### Setting the electron affinity of GeN2 (Pa-3) through the thickness of a film with (001) faces

The thickness of a film with (001) faces is sought at which the electron affinity of GeN2 (Pa-3) reaches 4.042 eV, within 0.008 eV. This is answered by calculations with PBEsol in the unnamed code. Runs are possible only at 4.7, 7, 9.4 and 11.7 Å.

At 11.7 Å, a first value of 3.838 eV is obtained.

Too low a value was returned by the first run. That run had been made at an extreme setting. For this reason the remaining candidates all lie on one side, and 9.4 Å is taken next. The result is 3.893 eV.

The last step went the right way, but not far enough. So 7 Å is tried, further on. It gives 4.038 eV.

This lies within the tolerance of the target. The search is finished after three runs.